This section determines the biaxial strain in the (110) plane at which the volume per atom of GaInCu2Se4 (I-4) reaches 24.545 Å³, within 0.030 Å³, using PBE calculations in GPAW 26.7.0. Runs can be carried out at -0.75, 0, +0.75 and +1.5 %, and at no other setting.

At 0 %, the initial run gives 24.103 Å³. The value obtained so far is too low. Since stretching a crystal usually gives it more volume, the next run uses +1.5 %, which gives 24.551 Å³. The target of 24.545 Å³ is thereby met within the tolerance, and the search ends after two runs. Interpolation between the runs places a value of exactly 24.545 Å³ at about +1.480 %.